At which biaxial strain in the (001) plane does the volume per atom of Nb2AsP (Imm2) reach 16.723 Å³, within 0.020 Å³? Answered by PET-OMAD-S calculations in UPET. Runs are possible only at -1, 0, +1 and +2 %.

At 0 % the result is 16.386 Å³.

Value too low. Because stretching a crystal usually gives it more volume, the search moves to +2 %. Result: 16.714 Å³.

This meets the target: +2 %, with 16.714 Å³, after two runs.